Among 17 crystals that contain selenium, one with a minimum direct gap of 0.946 eV, within 0.080 eV, is sought. The minimum direct gap is calculated for one candidate at a time at the PBE+D3(BJ) level with Quantum ESPRESSO. Known values of the mean atomic mass are given for all candidates in the following table.

| candidate | structure | mean atomic mass (u) |
|---|---|---|
| ZnSe | P6_222 | 72 |
| Sn4SeS7 | Cm | 65 |
| InSbSe3 | R3m | 95 |
| Sb4Se3S3 | Pmn2_1 | 82 |
| Al8Te2Se5S | P3m1 | 56 |
| Sn3SeS5 | P3m1 | 66 |
| Al8Te3Se3S2 | Pm | 56 |
| Al4Se3S | P3m1 | 47 |
| La2SeS2 | P-3m1 | 84 |
| Ga2TeSe | P3m1 | 87 |
| In8TeSe6S | R3m | 97 |
| ZnPbSe2 | R3m | 108 |
| Sb2SeSI2 | Pmc2_1 | 101 |
| Bi2SeO2 | R-3m | 106 |
| CaSe | rock salt | 60 |
| PbBi6Se10 | R-3m | 132 |
| ZnPbSe2 | P-6m2 | 108 |

Among crystals that contain selenium, a smaller minimum direct gap has mostly been found together with a higher mean atomic mass in earlier work. The selection is guided accordingly.

1. For In8TeSe6S, chosen as the starting candidate, the minimum direct gap is found to be 0.320 eV.
2. A lower mean atomic mass is sought next because the value is too low, and Sb4Se3S3, with a mean atomic mass of 82 u, gives 0.942 eV.

This crystal is therefore the one sought, and the search was ended after two runs.